# Which shear strain between [110] and [001] gives GaAs (zinc blende) the minimum direct gap we want

Take GaAs (zinc blende). Which shear strain between [110] and [001] gives it a minimum direct gap of 0.928 eV, to within 0.010 eV? We'll find out by running G0W0@PBE in ABINIT 10.8.3. One thing to know: the crystal structures came from an earlier relaxation with PBEsol. Runs are possible at 0, +1.5, +3 and +4.5 %. That's the full list.

The first run is at 0 %, and it gives 0.992 eV. Too high at the extreme setting. So we can drop that end and look only the other way. +1.5 % is next. The result is 0.926 eV. This one is within the tolerance. So we are finished. It took two runs.